At which pressure does the band gap of Cd4SeS3 (Cm) reach 2.042 eV, within 0.010 eV? This is answered here by calculations with GLLB-SC in GPAW. All structures were first relaxed with PBE. Only then were the listed properties calculated, with a different method. The runs were limited to 0, 2, 4 and 6 GPa, and any answer has to be chosen from among these settings.

The first run, at 0 GPa, gives 1.942 eV. Run one used an extreme setting and fell short of the target. With only one direction left to try, 4 GPa came next and gave 2.126 eV. From the last two runs, a linear estimate places the target at roughly 2.2 GPa. The next run is at 2 GPa, the closest available setting, and yields 2.041 eV. The value is within the tolerance, which completes the search after three runs.